Which pressure yields the wanted volume per atom for SiGePbC (P3m1)

Runs with rev-vdW-DF2 in Quantum ESPRESSO 7.5 search for the pressure that brings the volume per atom of SiGePbC (P3m1) to 18.63 Å³, within 0.08 Å³. At 0, 1.5, 3 and 6 GPa a run is possible, and at no other setting.

Run one: 0 GPa, giving 20.38 Å³. The value so far is too high. Since pressure lowers the volume per atom, the next setting is 3 GPa. It gives 19.40 Å³. From the last two runs, a linear estimate gives roughly 5.4 GPa. 6 GPa is the nearest setting on offer, and it yields 18.68 Å³. That is within the tolerance of the target, so the search ends.